The question for CsVMo2O8 (P-3m1) is which pressure puts its volume per atom at 17.972 Å³, allowing 0.100 Å³ either way. We find out with PBE+U calculations in SIESTA. The settings available for the runs were 0, 2, 4 and 8 GPa, and no others.

The search begins at 0 GPa, with a result of 18.972 Å³. The value so far is too high. Since pressure lowers the volume per atom, the next setting should lie on the side that corrects this, so we try 2 GPa, which gives 17.978 Å³. That is close enough to the target of 17.972 Å³, and the search stops after two runs.